Calculations with PBEsol in VASP are used to locate the thickness of a film with (110) faces at which the surface energy of GaP (zinc blende) reaches 0.697 J/m² to within 0.009 J/m². Runs are limited to 3.9, 7.7, 11.6 and 15.4 Å, and no intermediate settings are available.

Starting at 15.4 Å, we obtain 0.883 J/m². At the extreme setting used first, the value was too high. Settings on one side are therefore the only ones left, and 11.6 Å was tried next. It gave 0.881 J/m². The last step went the right way but not far enough, so the next run is at 3.9 Å, further on. It gives 0.700 J/m². The result is within the tolerance of the target value, so no further runs are needed.